## Screening crystals that contain zinc for maximum zone-centre phonon frequency without LO shift

This section identifies which of 11 crystals that contain zinc has a maximum zone-centre phonon frequency without LO shift of 541 cm⁻¹, within 20 cm⁻¹. The maximum zone-centre phonon frequency without LO shift is calculated for one candidate at a time with PET-OMAD-S in UPET 0.3.1. The table below lists the volume per atom of each candidate, taken from earlier calculations.

```
candidate          volume per atom (Å³)
Zn4TeSe2S (Cm)                     22.9
Ba2ZnTeO6 (Fm-3m)                  13.7
ZnHgO2 (R3m)                       14.1
Zn4TeSe3 (P-43m)                   23.7
ZnAl2SnN4 (Pm)                     11.9
ZnCdSe2 (R3m)                      25.2
Zn6GeSn (Pmm2)                     16.7
Zn6Te2SeS3 (P3m1)                  22.6
NaZnAs (P4/nmm)                    20.0
ZnCd3SeS3 (R3m)                    24.0
NaZnSb (P4/nmm)                    23.8
```

For crystals that contain zinc, previous results show a lower maximum zone-centre phonon frequency without LO shift in most cases where the volume per atom is larger. This relation directs the search.

The initial calculation, for Zn6GeSn, yields 203 cm⁻¹.

The value lies below the target. The search therefore moves to ZnAl2SnN4, with a smaller volume per atom of 11.9 Å³, and obtains 721 cm⁻¹.

A straight line through the last two results places the target at a volume per atom of about 13.6 Å³. Of the remaining candidates, Ba2ZnTeO6 comes closest (13.7 Å³) and gives 663 cm⁻¹.

Since the result is too high, ZnHgO2 is chosen next for its larger volume per atom (14.1 Å³). Its calculation yields 544 cm⁻¹.

This crystal thus meets the target of 541 cm⁻¹ within the tolerance and ends the search after four runs.